For SiGe3 (P3m1), we search for the strain along [1-100] under uniaxial stress that brings the mean nearest-neighbour distance to 2.397 Å, allowing a deviation of 0.001 Å. All runs use Tersoff in LAMMPS. Only the following settings are available for runs: -2.4, -1.2, 0, +1.2 and +2.4 %.

We begin at 0 % and obtain 2.415 Å. Our current result is too high. We know that stretching a crystal usually moves its atoms apart, and this tells us to move to −1.2 %. There the value is 2.408 Å. Drawing a straight line through the last two results, we expect the target near −3.1 %. We run at −2.4 %, the closest setting available, and obtain 2.397 Å. We have reached the target of 2.397 Å within the tolerance, which ends the search.